The question is which strain along [110] under uniaxial stress gives Si (diamond) a volume per atom of 19.56 Å³, to within 0.03 Å³, and it is answered by LDA calculations in CP2K 2026.2. Calculations are available only at -2.4, -1.2, 0, +1.2 and +2.4 %, so the answer has to be chosen from among these settings.

Starting at +2.4 %, the result is 19.83 Å³. The result up to now is too high. It is known that stretching a crystal usually gives it more volume, so the setting should be changed in that sense, and we therefore try +1.2 %, obtaining 19.70 Å³. The linear estimate from the last two runs is about -0.1 %, so the next run is at the nearest available setting, 0 %. It gives 19.57 Å³. Since this lies within the tolerance of the target value, we stop here, having made three runs in total.

The table below lists every run described above, in the order in which it was carried out.

```
strain (%)  volume per atom (Å³)
2.4                        19.83
1.2                        19.70
0                          19.57
```